In this part we want to find which of 13 crystals of four elements has a mean nearest-neighbour distance of 2.0047 Å, within 0.0300 Å. The mean nearest-neighbour distance is calculated for one candidate at a time with PW91 in VASP.

To guide the search, the table shows the known mean atomic mass of each candidate.

\begin{tabular}{lrr}
\hline
candidate & structure & mean atomic mass (u) \\
\hline
BaSnCO & P3m1 & 71.0 \\
TaWSi3Ge & Amm2 & 86.9 \\
YAl2InN4 & P-42m & 39.2 \\
AlGa3SbP3 & Pmm2 & 56.4 \\
Al2InAsN4 & P-42m & 37.5 \\
SrSnB2O6 & R-3 & 32.4 \\
NbAlW3N5 & P3m1 & 74.1 \\
NbWSi3Ge & Amm2 & 72.3 \\
Pb4Te2SeS & P2/m & 149.4 \\
ScAlGa2N4 & Pm & 33.4 \\
SrLi3GaTe4 & P-43m & 76.5 \\
BaGeCO & P3m1 & 59.5 \\
SrCaOsH6 & F-43m & 36.0 \\
\hline
\end{tabular}

Earlier results for crystals of four elements show that those with a higher mean atomic mass mostly have a larger mean nearest-neighbour distance. We used this to guide which candidate to try.

We started with SrLi3GaTe4, which gives 2.8013 Å. This is too high, so next we tried a crystal with a lower mean atomic mass: SrSnB2O6, whose mean atomic mass is 32.4 u. It gives 1.5732 Å. Drawing a straight line through the two latest results, we expect the target near a mean atomic mass of 47.9 u. The closest remaining candidate is AlGa3SbP3 at 56.4 u, which gives 2.4234 Å. The linear estimate from the last two results is a mean atomic mass of about 44.6 u. We chose YAl2InN4, the nearest of those left at 39.2 u, and got 2.0118 Å. This matches 2.0047 Å within the tolerance, so the search is over.